This section describes a search among 9 point defects in crystals that contain oxygen for a change in volume per atom of 1.326 %, within a tolerance of 0.200 %. Each candidate was calculated in turn with r2SCAN as implemented in the unnamed code.

For each candidate, the distance to the site's neighbours is already known from earlier calculations, as listed below.

```
candidate	crystal structure	defect	mean distance to neighbours (Å)
Al3GaO6	Cm	H-doped, cell of 40 atoms	2.159
SiO2	P3_221	8.33% Li	1.844
Si3SnO8	Immm	Bi-doped, cell of 48 atoms	2.105
SiSn6O8	F-43m	Li-doped, cell of 30 atoms	1.869
MgZn4O5	I4/mmm	Cu-doped, cell of 50 atoms	2.132
GaAgO2	Pna2_1	Zn-doped, cell of 32 atoms	1.949
Ga2O3	C2/m	Be-doped, cell of 40 atoms	1.686
CaSnO3	R-3	P-doped, cell of 40 atoms	2.571
CaCuO2	P4/mmm	Te-doped, cell of 32 atoms	2.004
```

In earlier results for point defects in crystals that contain oxygen, the distance to the site's neighbours and the change in volume per atom mostly rise together, so that a larger distance to the site's neighbours goes with a larger change in volume per atom. We use this to pick candidates.

We started with Te-doped CaCuO2, which gives 3.936 %.

Since the result is too high, we moved to a smaller distance to the site's neighbours and calculated Be-doped Ga2O3 (1.686 Å), obtaining -1.666 %.

Fitting a straight line to the last two results gives a distance to the site's neighbours of about 1.856 Å for the target. The next candidate is SiO2 with 8.33% Li (1.844 Å), the nearest one remaining, which gives 1.450 %.

This crystal is the one we were looking for, and the search ends here.